The lattice parameter b of PdPt3Si4 (Pm) should come to 3.638 Å, within 0.002 Å. The share of Si replaced by As that achieves this is sought with PET-OMat-S in UPET 0.3.1. Runs are possible only at 0, 6.25, 12.5 and 25 %.

Starting at 12.5 % yields 3.649 Å.

That is too high. One run cannot show which way to go, so a second one follows at 6.25 %. It gives 3.637 Å.

Here the search ends, since the result is within the tolerance.

Exactly 3.638 Å lies at about 6.77 %, interpolating between runs.